The task is to pick from 14 crystals of space group P2/m one whose volume per atom is 13.391 Å³, to within 0.400 Å³. I run PBE calculations in the unnamed plane-wave code for one candidate after another. Known in advance is the mean atomic mass of each candidate, as follows.

| candidate | mean atomic mass (u) |
|---|---|
| ReW3 | 184.43 |
| NaLaZrTiO6 | 39.70 |
| TiNi2WSi4 | 57.68 |
| KLaZrTiO6 | 41.31 |
| Ge3C | 57.48 |
| ZrGe3O8 | 36.43 |
| Ca4SnPbO8 | 43.87 |
| Zr2Ti2Al3Ga | 53.61 |
| SiGe2SnO8 | 35.00 |
| Ge3SnO8 | 38.72 |
| In6CoCu2Ag3 | 99.88 |
| TiNb2CrN4 | 42.71 |
| Cr2WMoN4 | 54.98 |
| Li4MnCo3O8 | 24.22 |

I choose using a trend from earlier results for crystals of space group P2/m: where the mean atomic mass is higher, the volume per atom is mostly larger as well.

1. I start with Cr2WMoN4, whose volume per atom comes out as 9.184 Å³.
2. Since that falls short, I pick In6CoCu2Ag3, with the higher mean atomic mass of 99.88 u. Its result is 21.044 Å³.
3. A straight line through the last two results puts the target at a mean atomic mass of about 70.91 u. Of the crystals left, TiNi2WSi4 comes nearest (57.68 u), and it gives 13.438 Å³.

This crystal is the answer, and I need no further candidates.